Sought: the biaxial strain in the (0001) plane that gives CdPbTeSe (R3m) a mean nearest-neighbour distance of 3.012 Å ± 0.002 Å. Method: PET-MAD-S 1.6. Program: UPET 0.3.1. Calculations are available only at 0, +1, +2 and +3 %.

An initial calculation at +1 % gives 2.999 Å. It is known that stretching a crystal usually moves its atoms apart. As the value so far is too low, the search continued with +2 %. The result was 3.011 Å. The deviation from the target 3.012 Å is within the tolerance, so the search stops here.